Selecting among crystals of space group P-62m that contain germanium by formation energy

We seek, among 9 crystals of space group P-62m that contain germanium, a crystal whose formation energy is −0.1877 eV/atom, to within 0.0200 eV/atom. Candidates are calculated one after another with PBEsol in the unnamed code.

The following table gives the volume per atom of the candidates. The values come from earlier calculations.

```
candidate,volume per atom (Å³)
Fe6Ge2C,10.735
TiVGe,14.791
Mo6Si2Ge,14.588
Zr3Ti3SiGe2,17.490
Pt2Ge,15.216
AlFe6Ge2,11.807
TiMoGe,15.387
Pd2Ge,14.700
ScCuGe,15.707
```

Among crystals of space group P-62m that contain germanium, a larger volume per atom has in earlier results mostly gone together with a lower formation energy. The search draws on this tendency.

A first calculation for AlFe6Ge2 gives a formation energy of −0.0993 eV/atom. Since the value is too high, the next candidate should have a larger volume per atom. For Mo6Si2Ge (14.588 Å³), the result is −0.1993 eV/atom. This lies within the tolerance. This crystal is the one that was sought.